## Which of the crystals that contain indium has the wanted band gap

Which of these 14 crystals that contain indium has a band gap of 1.19 eV, within 0.09 eV? We find out by calculating one candidate after another with r2SCAN+D3(BJ) in VASP. The table lists the mean nearest-neighbour distance of every candidate, taken from earlier calculations.

| candidate | structure | mean nearest-neighbour distance (Å) |
|---|---|---|
| BaIn2AuGe | I4mm | 2.8416 |
| In2B2PN3 | P3m1 | 1.9957 |
| InH2N | P3m1 | 1.3860 |
| In4Sb4Se3S | Cm | 2.6637 |
| Ga4In4Se7S | Pm | 2.5311 |
| InBiTeS2 | Pm | 2.7104 |
| Ga2In2Sb3As | Pm | 2.5978 |
| InB6N7 | Fmm2 | 1.4775 |
| In2TeSe | P1 | 2.7413 |
| InBN2 | P-4m2 | 1.7793 |
| In2Se3 | R3m | 2.5730 |
| In2Bi2Te3S3 | Pm | 2.7463 |
| InTe | P-6m2 | 2.8142 |
| InSbS | C2/m | 2.6257 |

Earlier results on crystals that contain indium link the two properties. Where the mean nearest-neighbour distance is larger, the band gap is mostly smaller, and this guides which candidate to try.

The first run, for In2Se3, gives 0.00 eV. The result is below the target, so we move to a smaller mean nearest-neighbour distance. In2B2PN3 has 1.9957 Å and gives 0.00 eV. Since that is too low, we pick a crystal with a smaller mean nearest-neighbour distance, namely InH2N at 1.3860 Å. It gives 2.28 eV. A straight line through the last two results puts the target at a mean nearest-neighbour distance of about 1.6775 Å. Of the candidates left, InBN2 comes nearest, at 1.7793 Å, and gives 1.15 eV. That settles it. This crystal is the one looked for.